Dependence of the shortest interatomic distance of Ru (hcp) on the uniaxial strain along y

The question here is which uniaxial strain along y gives Ru (hcp) a shortest interatomic distance of 2.587 Å, within 0.003 Å. It is answered by a series of r2SCAN calculations in the unnamed plane-wave code. Calculations are available only at the settings -5.91, -0.62, 0 and +1.08 %.

Starting at -0.62 %, the calculation produces 2.639 Å. It is established that stretching a crystal usually moves its atoms apart. Since the value so far is too high, the search moved to -5.91 %, where the calculation gave 2.587 Å. That result is within the tolerance, and the search is complete after two runs.